Which share of Ge replaced by Hf gives SiGe5N8 (R-3m) the volume per atom I wanted

At what share of Ge replaced by Hf does SiGe5N8 (R-3m) reach a volume per atom of 12.158 Å³, within 0.100 Å³? I worked it out with PBEsol calculations in VASP. My runs are limited to 0, 40, 60, 80 and 100 %, with nothing in between.

At 80 % the first calculation gives 11.771 Å³. That falls short of the target. With only one run the direction is unknown, so I checked 60 %, which gives 11.273 Å³. A linear estimate from the last two runs gives roughly 96 %, so the next run was at 100 %, the closest I can do, with 12.203 Å³. That meets the target within the tolerance, after three runs.